At what biaxial strain in its plane does the minimum direct gap of WSeS (single layer) reach 1.870 eV, within 0.020 eV? Calculations with PBE in VASP are used to answer this. Only the settings -1.5, -0.75, 0, +0.75 and +1.5 % may be used for the runs.

At 0 %, the starting point, the result is 1.700 eV. This is too low, and a single run cannot show which way to move, so a second run is made at −0.75 %. It gives 1.801 eV. The straight line through the two most recent results meets the target at about −1.26 %. The nearest possible setting is −1.5 %, and it gives 1.908 eV. Between the adjacent settings −1.5 % and −0.75 % the result passes through the target of 1.870 eV, but neither value is within the tolerance. The best available is −1.5 %, at 1.908 eV. By linear interpolation the target would be reached at about −1.23 %.

The complete sequence of runs is tabulated below.

```
strain (%)  minimum direct gap (eV)
0                             1.700
−0.75                         1.801
−1.5                          1.908
```